The question here is at which biaxial strain in the (001) plane the band gap of Na2Se (antifluorite) reaches 1.93 eV, within 0.01 eV. Calculations with PBEsol in FLEUR are used to answer it. Within this work, runs are possible at 0, +1, +2 and +3 % and at no other settings.

Starting at 0 %, the calculation gives 1.99 eV. A value that is too high at an end of the range leaves just one direction to go. So the search moves to +1 %. This run gives 1.93 eV. This is within the tolerance, so the search ends here.